Selecting from crystals of space group Cmmm that contain rhodium by density of states near the Fermi level

Among 9 crystals of space group Cmmm that contain rhodium, we look for a density of states near the Fermi level of 0.94 states/eV per atom, allowing 0.03 states/eV per atom. Candidates are calculated one after another with PBEsol in GPAW.

The table below gives the known mean atomic mass of every candidate.

```
candidate  mean atomic mass (u)
PtRhO4                     60.3
Zr3Cu2Rh                   83.9
RhIrO4                     59.9
RhRu                      102.0
Al4CuRh                    45.7
Co2NiRh                    69.9
RhMoS2O2                   49.2
CuRh                       83.2
YRhRu2Si2                  75.0
```

For crystals of space group Cmmm that contain rhodium, earlier results suggest that the density of states near the Fermi level is mostly higher where the mean atomic mass is higher, and the search follows this trend. Starting with CuRh, we obtain a density of states near the Fermi level of 1.27 states/eV per atom. The result is above the target. Next is Co2NiRh, with a lower mean atomic mass of 69.9 u, giving 1.24 states/eV per atom. To bring the value down, the search moves to a lower mean atomic mass and takes RhIrO4 (59.9 u), which gives 0.51 states/eV per atom. Drawing a straight line through the latest two results gives a mean atomic mass of about 65.8 u. We calculate PtRhO4 (60.3 u) and obtain 0.65 states/eV per atom. The search closes here with no crystal found. Based on the results and the search rule, the wanted crystal should have a mean atomic mass between 60.3 u and 69.9 u. No remaining candidate lies there, and the nearest value came from PtRhO4, with 0.65 states/eV per atom.